At what biaxial strain in the (001) plane does SiGeSn2 (P-4m2) have an in-plane stress of 0.4 GPa, within 0.1 GPa? This is determined by calculation, using MACE-MPA-0 in MACE. Only the settings -1, -0.5, +0.5 and +1 % are available for calculation.

The first run, at -0.5 %, gives -0.4 GPa.
The result stands too low, and more stretching needs more tensile stress. On that basis +0.5 % is chosen next and gives 0.4 GPa.
The result is within tolerance of the target of 0.4 GPa, and the search closes here.